### A crystal with a chosen effective hole mass among crystals of space group P-4m2

To find, among 8 crystals of space group P-4m2, the one with an effective hole mass of 1.26 mₑ, within 0.05 mₑ, I calculated the candidates one by one using LAK in VASP 6.6.1. The geometries come from an earlier relaxation with PBEsol, not from these calculations. The following table gives the minimum direct gap of all the candidates, as found in earlier calculations.

\begin{tabular}{lr}
\hline
candidate & minimum direct gap (eV) \\
\hline
Zr3GeO8 & 1.752 \\
ZrHfGe2O8 & 4.122 \\
TiSiC2 & 1.080 \\
ZrSiO4 & 3.175 \\
ZnPbTe2 & 1.673 \\
ScNbO4 & 2.733 \\
CdPbSe2 & 1.585 \\
SiGe3 & 1.227 \\
\hline
\end{tabular}

Since earlier results for crystals of space group P-4m2 show that a larger minimum direct gap mostly comes with a larger effective hole mass, I let this guide the choice.

My first choice was ZnPbTe2, and its effective hole mass turned out to be 0.45 mₑ.

That is too low, so next I took a crystal with a larger minimum direct gap: ScNbO4, whose minimum direct gap is 2.733 eV. It gave 1.29 mₑ.

That matches 1.26 mₑ, so this crystal is the one the search was after.